The task is to determine the share of Ga replaced by Al at which the density of GaN (zinc blende) reaches 5.113 g/cm³, within 0.100 g/cm³. This is addressed by calculations with PET-MAD-S 1.6 in UPET. Calculations are available only at the following settings: 0, 37.5, 50, 75 and 100 %.

A first calculation at 50 % yields 4.748 g/cm³. This is below the target. As a single run does not show in which direction to move, a second run is made at 75 %. It gives 4.018 g/cm³. A straight line through the last two runs reaches the target at about 38 %. The nearest available setting is 37.5 %, which gives 5.100 g/cm³. The result agrees with the target of 5.113 g/cm³ within the tolerance, so no further runs are needed.